**Protocol: the thickness of a film with (11-20) faces needed for a target density of states near the Fermi level of NbN (WC type)**

I want to find the thickness of a film with (11-20) faces at which NbN (WC type) has a density of states near the Fermi level of 0.356 states/eV per atom, within 0.010 states/eV per atom. For this, I run PBE calculations in Quantum ESPRESSO. The set of settings I can compute is fixed to 5.9, 8.9, 11.8 and 14.8 Å, and no other setting can be checked.

I begin with a run at 11.8 Å and obtain 0.428 states/eV per atom.

This is too high. With only one run, I cannot tell which way to go, so I try 14.8 Å next. It gives 0.356 states/eV per atom. The result lies within the tolerance. I end the search after two runs.